### Adjusting pressure to reach a target minimum direct gap in SiO2 (I-42d)

To find the pressure that gives SiO2 (I-42d) a minimum direct gap of 6.81 eV (within 0.01 eV), we ran a series of PBE calculations in GPAW. Before these calculations, all structures had been relaxed with PBEsol. Only the settings 0, 2, 4 and 8 GPa can be used here, so any value in between has to be judged from these runs.

Starting at 0 GPa, we obtain 6.64 eV. Starting from an extreme setting, the first result was too low. Settings on that side are exhausted by definition, so we move inward to 4 GPa. The result there is 6.74 eV. Drawing a straight line through the last two results, the target falls at about 6.8 GPa. The nearest setting we can use is 8 GPa. It gives 6.81 eV. That meets the target within the tolerance, which ends the search after three runs.

The following table gives each run in turn, in the same order as they were made.

```
pressure (GPa)  minimum direct gap (eV)
0                                  6.64
4                                  6.74
8                                  6.81
```